Which of 8 crystals that contain magnesium has a Young's modulus of 64.9 GPa, within 3.0 GPa? The Young's modulus is calculated with PBE in the unnamed code for one candidate at a time. Earlier calculations give the following values of formation energy for the candidates.

```json
[
  {"candidate": "MgGeAs2 (Pna2_1)", "formation energy (eV/atom)": -0.267},
  {"candidate": "MgIn3 (P4/mmm)", "formation energy (eV/atom)": -0.038},
  {"candidate": "Mg6Te2SeS3 (P31m)", "formation energy (eV/atom)": -1.180},
  {"candidate": "MgSe (rock salt)", "formation energy (eV/atom)": -1.241},
  {"candidate": "MgZn3Cd2O6 (C2)", "formation energy (eV/atom)": -1.453},
  {"candidate": "Mg2SiSnO6 (R3)", "formation energy (eV/atom)": -2.335},
  {"candidate": "MgZnO2 (Pmn2_1)", "formation energy (eV/atom)": -2.025},
  {"candidate": "Li2MgAg (P4/mmm)", "formation energy (eV/atom)": -0.171}
]
```

Guide for the choice: in earlier results on crystals that contain magnesium, those with a higher formation energy mostly had a lower Young's modulus.

Starting with Mg2SiSnO6, the calculation gives 222.9 GPa.

Above target. Li2MgAg, whose formation energy is higher at −0.171 eV/atom, gives 38.7 GPa.

From a straight line through the last two points, the target corresponds to a formation energy of about −0.479 eV/atom. MgGeAs2, at −0.267 eV/atom, comes nearest among those left and yields 64.2 GPa.

This is the crystal that was sought. The search ends.